The question was which of 12 crystals of three elements had a minimum direct gap of 1.297 eV, within 0.200 eV. The minimum direct gap was calculated for one candidate at a time with rSCAN in VASP. Relaxation of the crystal structures had been carried out beforehand with PBE.

The following table lists the known mean atomic mass of each candidate.

| candidate | structure | mean atomic mass (u) |
|---|---|---|
| AlGa3O6 | Cm | 33.2 |
| ScGaO3 | P6_3/mmc | 32.5 |
| ZnPbTe2 | P-4m2 | 131.9 |
| In5AsP4 | R3m | 77.3 |
| BaWO4 | I4_1/a | 64.2 |
| Hf3GeO8 | Pmmm | 61.3 |
| Al3InSb4 | Pmm2 | 85.4 |
| HfSi2O6 | C222 | 36.7 |
| In2Si2O7 | C2/m | 36.2 |
| CdPbSe2 | Pmn2_1 | 119.4 |
| ZnPb2S3 | P-3m1 | 96.0 |
| LaScO3 | P3m1 | 46.4 |

Earlier results for crystals of three elements showed that those with a higher mean atomic mass mostly had a smaller minimum direct gap, and this guided the choice of candidates. The calculation for ZnPb2S3, the first candidate, gave 0.866 eV. To bring the value up, the search moved to a lower mean atomic mass: Al3InSb4, with 85.4 u, gave 1.163 eV. It was thus the crystal the search had aimed at, and no further candidates were examined.